We search among 13 point defects in crystals that contain zirconium for one with a change in volume per atom of −0.93 % within 0.10 %, computing one candidate at a time with SevenNet-0+D3(BJ) in SevenNet 0.13.0. Earlier calculations give the distance to the site's neighbours for every candidate, as the following table shows.

```
candidate	crystal structure	defect	mean distance to neighbours (Å)
BaZrO3	cubic perovskite	14.3% Nb	2.04
ZrHf3O8	Amm2	V-doped, cell of 24 atoms	1.90
ZrSnSe2S2	P3m1	12.5% As	2.64
ZrS3	P2_1/m	12.5% V, +2% biaxial strain in the (001) plane	2.54
ZrSiTe	P4/nmm	P-doped, cell of 48 atoms	2.61
ZrHfSe2S2	P3m1	As-doped, +1% biaxial strain in the (0001) plane, cell of 24 atoms	2.68
ZrSn3S8	R-3m	3.12% Sb	2.94
ZrTiPb2O6	Pmm2	8.33% P	2.66
ZrSnSe4	P-3m1	In-doped, cell of 24 atoms	2.74
ZrZnO3	R3c	Al-doped, cell of 40 atoms	1.89
ZrHfTi2S8	P2/m	12.5% Cl	2.58
ZrHf2TiO8	P-42m	N-doped, cell of 24 atoms	1.89
Zr2HfTiO8	P-42m	V-doped, cell of 24 atoms	2.17
```

Earlier results for point defects in crystals that contain zirconium show that those with a larger distance to the site's neighbours mostly have a larger change in volume per atom. This guides the choice of the next candidate. We start with ZrSnSe2S2 with 12.5% As. The calculation gives 1.64 %. The result lies above the target. We move to a smaller distance to the site's neighbours and choose BaZrO3 with 14.3% Nb (2.04 Å), which yields −1.02 %. That is within the tolerance, so the search has found its crystal.